For Sc2O3 (R-3c), the share of Sc replaced by Ga giving a formation energy of -3.73 eV/atom within 0.08 eV/atom is sought by calculation (MACE-MPA-0, MACE). Only the following settings are open for runs: 0, 25, 50, 75 and 100 %.

Run 1, at 100 %, gives -1.99 eV/atom. The starting setting was the end of the available range, and its value was too high. The search can move in one direction only. Next: 50 %, giving -2.80 eV/atom. Right direction, too short a step. Run at 25 %: -3.23 eV/atom. The step was in the right direction but fell short. At 0 % the result is -3.67 eV/atom. The target was -3.73 eV/atom, and this result is within tolerance. Done.